The Grüneisen parameter of CaO (rock salt) as a function of pressure

At which pressure does the Grüneisen parameter of CaO (rock salt) reach 1.33, within 0.02? This is answered here by calculations with PBEsol in VASP. For reference, the available settings are 0, 4, 8, 12 and 16 GPa, and no others.

Starting at 4 GPa, the calculation gives 1.49.

Since the result is too high and the direction is not yet known, the next run is at 8 GPa. It yields 1.41.

A linear estimate from the last two runs puts the target near 12.0 GPa. The closest setting that can be used is 12 GPa, and it gives 1.34.

The search is complete: 12 GPa gives 1.34, within the tolerance.